The strain along [001] under uniaxial stress required for a chosen density in NaFeO2 (C2/m)

At which strain along [001] under uniaxial stress does the density of NaFeO2 (C2/m) come to 4.25 g/cm³, to within 0.01 g/cm³? We answer this question with PET-OMat-S calculations in UPET 0.3.1. Runs may be carried out at -2, -1, +1 and +2 %, and at no other settings.

We begin at −1 %, which yields 4.22 g/cm³. As the value found so far is too low and stretching a crystal usually lowers its density, the search continues with −2 %. The result at this setting is 4.24 g/cm³. The result therefore meets the target within the tolerance. In total, two runs were needed.